Question: which of 12 crystals that contain aluminium reaches a shear modulus of 26.1 GPa, within 3.0 GPa? I answer it one calculation at a time, with SevenNet-0+D3(BJ) in SevenNet.

The mean nearest-neighbour distance of every candidate is already known from earlier calculations. I list them here.

```
candidate          mean nearest-neighbour distance (Å)
Sc5AlN6 (C2/m)                                   2.173
Lu2AlGaO6 (Cm)                                   1.957
AlGa4P5 (R3m)                                    2.356
Al4BiSb3 (P-4m2)                                 2.675
CdAl2O4 (spinel)                                 1.972
AlInSi2O7 (C2/m)                                 1.701
Al2InP3 (Imm2)                                   2.385
Al2InAs3 (Imm2)                                  2.478
AlGa4N5 (R3m)                                    1.934
Al6Sb3AsP2 (P31m)                                2.441
Al2SbAs (P-4m2)                                  2.516
Al2SeS (R3m)                                     2.372
```

Previous results for crystals that contain aluminium link mean nearest-neighbour distance and shear modulus. Those with a larger mean nearest-neighbour distance mostly have a lower shear modulus, and I choose on that basis. First candidate: AlGa4N5. Result: 90.5 GPa. The result is above the target, so the next pick has a larger mean nearest-neighbour distance. That is Al2SbAs, with 2.516 Å, and it gives 22.1 GPa. A straight line through the last two results puts the target at a mean nearest-neighbour distance of about 2.482 Å. Of those left, Al2InAs3 comes nearest, at 2.478 Å. It gives 24.7 GPa. That matches 26.1 GPa, so the search ends here.